For Rb3Sb (P6_3/mmc), the thickness of a film with (0001) faces was sought at which the band gap equals 0.333 eV, within 0.010 eV. The answer was obtained from PW91 calculations in SIESTA. Before these calculations, the structures were relaxed with PBEsol. Calculations are restricted to the settings 5.6, 11.1, 16.7 and 22.3 Å, and no others can be run.

A value of 0.477 eV was obtained from the first run, at 11.1 Å. Too high a value was obtained, and one run does not show which way to go. A second run at 5.6 Å gave 0.627 eV. Going in the other direction, a run at 16.7 Å was made, giving 0.384 eV. The last step went the right way but not far enough, so 22.3 Å, further on, was run next. It gave 0.336 eV. The target of 0.333 eV is met within the tolerance, so no further runs were needed.